Here the task is to pick, out of 12 films with (100) faces, one whose ionisation energy is 7.668 eV, within 0.100 eV. Each candidate is run separately with PBEsol in GPAW. All calculations start from structures already relaxed with PBE.

The table below lists the band gap of each candidate, as known from earlier calculations.

\begin{tabular}{lrrr}
\hline
candidate & crystal structure & film & band gap (eV) \\
\hline
GaIn4As5(100) & Imm2 & 4.3 Å & 1.543 \\
YZnAsO(100) & P4/nmm & 7.9 Å & 0.951 \\
AlGa4P5(100) & Imm2 & 7.8 Å & 1.286 \\
GaIn2N3(100) & Cmc2\_1 & 15.6 Å & 0.419 \\
ZrHfO4(100) & I-4m2 & 4.0 Å & 4.417 \\
Al6Ga4Sb5As5(100) & – & 8 Å, Sb at the surface & 0.551 \\
SiGe6(100) & C2/m & 16.3 Å, H-capped & 0.519 \\
HfTiO4(100) & P-42\_1m & 7.1 Å & 2.409 \\
Al4GaAs5(100) & Imm2 & 8.1 Å & 1.142 \\
Al10Ga5Sb6As9(100) & – & 10 Å, Sb at the surface & 0.312 \\
TiSiO4(100) & Cmmm & 6.3 Å & 2.959 \\
SnO2(100) & – & 7 Å, O at the surface & 1.457 \\
\hline
\end{tabular}

To pick the next candidate, it helps that earlier results for films with (100) faces show the ionisation energy mostly rising with the band gap: a larger band gap tends to mean a higher ionisation energy.

I began with GaIn4As5(100) and got an ionisation energy of 5.098 eV.

That is too low, so a crystal with a larger band gap comes next: TiSiO4(100), whose band gap is 2.959 eV. It gives 7.803 eV.

Based on a straight line through the previous two results, a band gap of about 2.888 eV should do it. That makes HfTiO4(100) (2.409 eV) the best choice left, and it gives 7.638 eV.

It falls within the tolerance, so the crystal has been found.